One candidate at a time, HSE03 calculations in VASP give the minimum direct gap of 11 crystals that contain germanium, until one reaches 1.874 eV within 0.200 eV. A relaxation with PBE preceded these calculations and fixed the structures. The mean atomic mass of each candidate is already known and listed below.

```
candidate  structure  mean atomic mass (u)
Sc2GeTe4       I-4m2                 96.13
SiGeN2O           Cm                 28.95
GeSnS2            Cm                 63.86
NaGe3P3       Pmc2_1                 47.69
MoGePbO6        P312                 52.42
MgZnGe2O6         R3                 33.09
SiGeO4          P2/c                 27.45
TiGeO4          Pnc2                 30.75
Si3Ge3N8         P-6                 29.59
CaMoGeO6        P312                 33.85
GeSnTe2         R-3m                111.63
```

Previous work on crystals that contain germanium shows that their mean atomic masses and minimum direct gaps mostly move in opposite directions, which guides the selection.

We begin with CaMoGeO6. Its minimum direct gap comes out as 3.130 eV. The result is above the target. We turn to MoGePbO6, whose mean atomic mass is higher at 52.42 u, and obtain 1.530 eV. The last two results, joined by a straight line, reach the target at a mean atomic mass of about 48.43 u. Next comes NaGe3P3, the closest left at 47.69 u, which gives 1.869 eV. Its value matches the target of 1.874 eV within the tolerance, so this is the crystal the search looked for.